This report covers a search among 11 crystals that contain lutetium for a minimum direct gap of 3.7 eV within 0.1 eV. Each candidate is calculated separately with HSE06@PBE in GPAW. All structures were first relaxed with r2SCAN and then used as input.

Candidates and their known mean atomic masses:

<table>
<tr><th>candidate</th><th>mean atomic mass (u)</th></tr>
<tr><td>LaLuAl2O6 (P-3m1)</td><td>46.4</td></tr>
<tr><td>CsLuCdS3 (Cmcm)</td><td>86.1</td></tr>
<tr><td>LuAgO2 (R-3m)</td><td>78.7</td></tr>
<tr><td>LaLuAl2O6 (I-42m)</td><td>46.4</td></tr>
<tr><td>LuAlGa2O6 (R3)</td><td>43.7</td></tr>
<tr><td>NaLuS2 (R-3m)</td><td>65.5</td></tr>
<tr><td>KLuS2 (R-3m)</td><td>69.5</td></tr>
<tr><td>LuYAl2O6 (P-3m1)</td><td>41.4</td></tr>
<tr><td>La2LuAlO6 (P4/mmm)</td><td>57.6</td></tr>
<tr><td>LuGaO3 (P6_3/mmc)</td><td>58.5</td></tr>
<tr><td>LuYO3 (P6_3/mmc)</td><td>62.4</td></tr>
</table>

The choice of candidates follows a trend seen earlier for crystals that contain lutetium. Where the mean atomic mass is higher, the minimum direct gap is mostly smaller.

First candidate: LuAgO2. Calculated minimum direct gap: 4.6 eV. The value exceeds the target. Next is CsLuCdS3, which has a higher mean atomic mass (86.1 u). Result: 3.7 eV. This is the crystal that was looked for, and the search ends.